We ask at which biaxial strain in its plane the minimum direct gap of Sb2Se3 (single layer) reaches 0.841 eV, within 0.006 eV, and answer this with PBE calculations in VASP. Runs are available at -2, -1, 0, +1 and +2 % and at no other settings.

The first run, at 0 %, gives 0.868 eV. Since the result is too high and one run alone does not show the direction, a second run followed at −2 %. It yields 0.915 eV.

From a straight line through the last pair of results, the target should be reached near +1.1 %. The nearest setting available to us is +1 %, and it yields 0.837 eV. This is close enough to 0.841 eV to satisfy the tolerance, and the search stops at this point.